Crystals of space group P2: selection by effective electron mass

Sought: a crystal, out of 12 crystals of space group P2, whose effective electron mass is within 0.070 mₑ of 0.404 mₑ. Method: PBEsol. Program: VASP. One candidate per run.

Earlier calculations give the following values of the minimum direct gap for the candidates.

| candidate | minimum direct gap (eV) |
|---|---|
| AlGaHgS4 | 1.866 |
| ZrHfSi2O8 | 3.401 |
| LaYNb2O8 | 3.595 |
| SiCO4 | 6.453 |
| Si2GeSnO8 | 2.926 |
| YTaNbInO8 | 3.467 |
| YScTaNbO8 | 3.904 |
| SiGeSnS6 | 1.078 |
| SiGe3O8 | 2.563 |
| MgZnMo2O8 | 2.394 |
| La4Cu2AgAuSe8 | 0.954 |
| HfSiSnO6 | 3.478 |

Trend for crystals of space group P2 from earlier results: larger minimum direct gap, mostly larger effective electron mass. The search follows this trend.

The search begins with YTaNbInO8, for which the calculated effective electron mass is 1.857 mₑ.

Since the result exceeds the target, the search turns to La4Cu2AgAuSe8, whose minimum direct gap is smaller, at 0.954 eV. Its result is 0.387 mₑ.

This meets the target within the tolerance, and the search among the crystals ends here.